**A numerical search through crystals of space group F-43m that contain oxygen for a wanted maximum zone-centre phonon frequency without LO shift**

Which of 12 crystals of space group F-43m that contain oxygen has a maximum zone-centre phonon frequency without LO shift of 1068.0 cm⁻¹, within 10.0 cm⁻¹? I calculate the maximum zone-centre phonon frequency without LO shift candidate by candidate with PBEsol in the unnamed plane-wave code. Earlier calculations give the following bulk modulus for the candidates.

| candidate | bulk modulus (GPa) |
|---|---|
| ZrSiO4 | 106.91 |
| Mg4SiSnO8 | 157.61 |
| TiNi4PbO8 | 173.25 |
| TiNi4SiO8 | 208.35 |
| Mg4HfSiO8 | 156.15 |
| SiGe6O8 | 40.86 |
| Mg4TiSiO8 | 167.31 |
| BaSrTiNbO6 | 183.15 |
| SnSiO4 | 110.21 |
| SiPb6O8 | 35.83 |
| HfGeO4 | 99.07 |
| TiSiO4 | 116.54 |

For crystals of space group F-43m that contain oxygen, earlier results show the bulk modulus and the maximum zone-centre phonon frequency without LO shift mostly moving in opposite directions: a higher bulk modulus, a lower maximum zone-centre phonon frequency without LO shift. I choose the candidates with this in mind.

My first calculation is for SnSiO4. It gives 1080.1 cm⁻¹.

The last value is too high. I continue with TiSiO4, whose bulk modulus of 116.54 GPa is higher, and get 1068.5 cm⁻¹.

This is the crystal sought. The search is complete.